This search goes through 13 crystals that contain tellurium looking for a minimum direct gap of 0.6 eV within 0.1 eV. The minimum direct gap of each candidate comes from a separate r2SCAN+rVV10 calculation in VASP. Structure relaxation was done in an earlier step, using PBEsol.

The following table gives the mean atomic mass of each candidate, known before the search starts.

```
candidate  structure  mean atomic mass (u)
KTeCN           Pbcm                 48.18
BiSbTe3         Pnma                142.71
Ga2CdTe4         I-4                108.89
Ga2TeS2       I4_1md                 66.23
ZnIn2Te4         I-4                115.06
Cd4Te3Se         R3m                113.93
Mg4TeSe2S         Pm                 51.85
Zn2TeSe        P-4m2                 84.33
CaIn2Te4         I-4                111.45
Tl2CdTe4         I-4                147.37
SnTeO4          Cmmm                 51.72
Mg4HgTe5         R3m                 93.58
Zn2TeS           R3m                 72.60
```

The search draws on a trend seen in earlier results for crystals that contain tellurium: a higher mean atomic mass mostly comes with a smaller minimum direct gap. For Tl2CdTe4, the first candidate, we get 0.2 eV. That is too low, so we move to a crystal with a lower mean atomic mass: BiSbTe3, at 142.71 u. It gives 0.6 eV. Since the value is within the tolerance, this is the crystal the search was meant to find.